### Target band gap among crystals that contain chlorine

Task: find which of 14 crystals that contain chlorine has a band gap of 1.17 eV, within 0.20 eV. The band gap is calculated for one candidate at a time with PBE in SIESTA 5.4.2.

The following formation energies come from earlier calculations on the candidates.

\begin{tabular}{lr}
\hline
candidate & formation energy (eV/atom) \\
\hline
Na3Ag2Cl5 (R-3m) & -1.37 \\
RbNiCl3 (P6\_3/mmc) & -1.45 \\
LiFeCl4 (Cmmm) & -1.21 \\
Na2BrCl (R-3m) & -1.87 \\
Bi2Sb2PClO4 (Cm) & -0.87 \\
LiCu2Ag2Cl5 (Cm) & -0.82 \\
Tl2HCl (P4/mbm) & -0.36 \\
CsNaCl2 (R-3m) & -2.06 \\
Ca6As3BrCl2 (P31m) & -1.75 \\
Li3Cu2Cl5 (C2/m) & -1.38 \\
ZrNbCl6 (Fm-3m) & -1.54 \\
Li2CuBr2Cl (P3m1) & -1.34 \\
K2BrCl (P4/mmm) & -2.02 \\
SrCdPCl (Pmm2) & -1.13 \\
\hline
\end{tabular}

Within crystals that contain chlorine, candidates with a higher formation energy have mostly shown a smaller band gap in earlier results, which directs the selection. Starting with Ca6As3BrCl2, the result is 2.02 eV. The result lies above the target, so the search moves to a higher formation energy. RbNiCl3, at -1.45 eV/atom, gives 1.11 eV. This is the crystal being looked for. The search ends after two runs.